Runs with rev-vdW-DF2 in VASP are used to determine the pressure at which GeSnO2 (Cmc2_1) has a lattice parameter c of 10.808 Å, within 0.030 Å. Runs can be carried out at 0, 1.5, 3 and 4.5 GPa, and nowhere in between.

The first run, at 0 GPa, gives 11.477 Å.

At this stage the result is too high. It is known that pressure usually shortens the lattice parameters, so the search moved to 1.5 GPa, which gave 11.167 Å.

A straight line through the last two runs reaches the target at about 3.2 GPa. The nearest available setting is 3 GPa, which gives 10.930 Å.

This moved towards the target but fell short. A run further on, at 4.5 GPa, gives 10.792 Å.

That is close enough to the target of 10.808 Å, and the search stops after four runs.

An interpolation between the runs puts the point of exactly 10.808 Å at roughly 4.33 GPa.